Target for this series: a minimum direct gap of 2.688 eV for Al2SeS (single layer), within 0.006 eV, by adjusting the biaxial strain in its plane. Calculations are done with PBE in GPAW. The accessible settings are limited to -2, -1, 0, +1 and +2 %, and the answer is therefore confined to these values.

A first calculation was made at -2 %. It gave 2.731 eV. Because the first run was made at the extreme setting and its result was too high, the search can proceed in one direction only. The run at 0 % followed and gave 2.676 eV. Since the results at -2 % and 0 % bracket the target, -1 % was chosen next. The result was 2.705 eV. No available setting gives a result within the tolerance. The two settings on either side of the target of 2.688 eV are -1 % and 0 %, and the closer of them is 0 %, which gave 2.676 eV. Linear interpolation between their results indicates a setting of about -0.4 %.